I tried to identify which of 12 crystals of space group Cm has a volume per atom matching 26.778 Å³ within 0.600 Å³. For this I ran PBEsol calculations in VASP, one candidate at a time.

For every candidate the mean atomic mass was known beforehand, as shown in the table.

| candidate | mean atomic mass (u) |
|---|---|
| Pd8Si7Ge | 70 |
| Sn3TeSe4S | 92 |
| HfSiC2 | 58 |
| AlGa2InSbAs3 | 78 |
| NbVW2Si5 | 72 |
| ZnCd2HgTe4 | 125 |
| HfGe3O8 | 44 |
| GaSb11 | 117 |
| Si7Ge5 | 47 |
| Ge2Sn2Te3Se | 106 |
| Zn2GeO3 | 42 |
| Al2Ga4SbP5 | 51 |

I chose the next candidate based on earlier results for crystals of space group Cm, where a higher mean atomic mass usually comes with a larger volume per atom.

1. The search started with AlGa2InSbAs3, whose volume per atom turned out to be 25.623 Å³.
2. This was too low, so I chose a crystal with a higher mean atomic mass next: Sn3TeSe4S, whose mean atomic mass is 92 u. It gave 26.403 Å³.

That meets the target of 26.778 Å³ within the tolerance, so this is the crystal I wanted, found after two runs.